**Screening crystals that contain tantalum for their band gap**

The task here is to find, among 12 crystals that contain tantalum, a crystal whose band gap is 5.07 eV within 0.20 eV. Each candidate is calculated in turn with HSE06 in VASP. The geometries entering these calculations come from an earlier relaxation with PBEsol.

Before the search begins, the mean atomic mass is known for all candidates. The values are listed below.

| candidate | mean atomic mass (u) |
|---|---|
| TaPO4 (Cmmm) | 46 |
| TaNb3As2P2 (Pmm2) | 84 |
| LuScTaNbO8 (P2) | 52 |
| LiTaO3 (R3c) | 47 |
| BaTaO3 (cubic perovskite) | 73 |
| Ca2ScTaO6 (P4/mmm) | 40 |
| KLi4TaO5 (P-1) | 30 |
| Ba2LaTaO6 (Fm-3m) | 69 |
| TaTeS (F-43m) | 114 |
| K2Li8TaNbO10 (P1) | 26 |
| TaVO5 (I4mm) | 45 |
| TaCd2N3 (C2/m) | 75 |

Earlier results for crystals that contain tantalum show that those with a higher mean atomic mass mostly have a smaller band gap. We use this to guide the choice among the candidates.

The first candidate is LiTaO3. Its band gap is 5.36 eV.

We are above the target, so a crystal with a higher mean atomic mass comes next. For LuScTaNbO8, with 52 u, the value is 5.31 eV.

To bring the value down, the next candidate is Ba2LaTaO6, with a higher mean atomic mass, namely 69 u. Its result is 4.99 eV.

This is close enough to the target of 5.07 eV, so this is the crystal we set out to find.